BaZrO3 (cubic perovskite): the biaxial strain in the (001) plane that gives a volume per atom of 14.714 Å³ within 0.020 Å³ is sought. Each run uses PBE in VASP 6.6.1. The grid of settings is fixed at -2.25, -1.5, -0.75 and 0 %, so every run has to use one of these.

At 0 % the result is 15.202 Å³.

Current result: too high. Because stretching a crystal usually gives it more volume, -1.5 % is the setting to try next. The run gives 14.877 Å³.

A straight line through the last two runs reaches the target near -2.25 %. Nearest available setting -2.25 % gives 14.718 Å³.

This result is close enough to 14.714 Å³, and the search ends.